## On the density of crystals of space group Pnma and the choice of a crystal with a set value

Which of 10 crystals of space group Pnma comes to a density of 5.1 g/cm³, within 0.3 g/cm³, was determined through successive LDA calculations in VASP 6.6.1, one candidate per run.

For all candidates, the mean atomic mass is known beforehand, as shown below.

| candidate | mean atomic mass (u) |
|---|---|
| PdSn | 112.6 |
| GeSe | 75.8 |
| WP | 107.4 |
| MgNiGe | 51.9 |
| BaH2 | 46.4 |
| BaZrS3 | 64.9 |
| Sb2S3 | 67.9 |
| SnS | 75.4 |
| PtGe | 133.9 |
| SrHfO3 | 62.8 |

Among crystals of space group Pnma, a higher mean atomic mass has in earlier results mostly gone with a higher density, which served as a guide in choosing the next candidate.

Starting with BaZrS3, the calculation gives a density of 4.5 g/cm³. Since the value falls short of the target, the next candidate is Sb2S3, whose mean atomic mass is higher at 67.9 u. Its result is 5.0 g/cm³. This crystal is therefore the one that was sought, and the search ended there.